The question is at which number of layers the band gap of HfSeS (P3m1) reaches 1.258 eV, within 0.009 eV. Calculations with HSE06 in VASP 6.6.1 are used to answer it. Before these calculations, all structures had been relaxed with PBE+D3(BJ). Runs can be carried out at 1, 2, 3 and 4 layers, and at no other setting.

The first setting tried is 1 layer. It gives 1.452 eV. The first run used an extreme setting, and its value was too high. Only settings on one side therefore remain. The next run uses 3 layers. It gives 1.298 eV. The direction was correct, but the step was too short. The search continues at 4 layers, which yields 1.264 eV. At 4 layers, the value of 1.264 eV lies close enough to 1.258 eV. The search is complete after three runs.